## The Debye temperature of crystals of 5 elements: finding a suitable crystal

Among 10 crystals of 5 elements, we seek one whose Debye temperature is 448 K, to within 8 K. Each candidate is calculated in turn with MACE-MPA-0, using MACE 0.3.16.

The table below lists the mean nearest-neighbour distance of the candidates, as obtained in earlier calculations.

```
candidate	structure	mean nearest-neighbour distance (Å)
ZnBe3Cd2Te3Se3	P31m	2.4061
NaLiSc2Hf4O12	Pm	2.0602
BaZrAl4Si2Ge2	P2/m	2.5895
AlGa3InAs4N	Cm	2.3066
Na2LiGa3Se3S3	P31m	2.5985
Ga12BiSb4AsP6	Cm	2.4533
ZrHfSiSnO8	Pmm2	1.8580
KZrTiBiO6	Cm	2.0318
Ba2LaNbCu2O8	P4/mmm	2.1724
Al2Ga2Sb2PN	P2	2.2124
```

Earlier results for crystals of 5 elements show that those with a larger mean nearest-neighbour distance mostly have a lower Debye temperature. This guides the choice of the next candidate.

The first candidate is Ga12BiSb4AsP6. Its Debye temperature comes out as 265 K.

The result falls short of the target. We therefore turn to KZrTiBiO6, whose mean nearest-neighbour distance is smaller at 2.0318 Å, and obtain 321 K.

As the result is too low, we proceed to ZrHfSiSnO8, whose mean nearest-neighbour distance of 1.8580 Å is smaller. The calculation gives 443 K.

This meets the requirement, and the search is complete after three runs.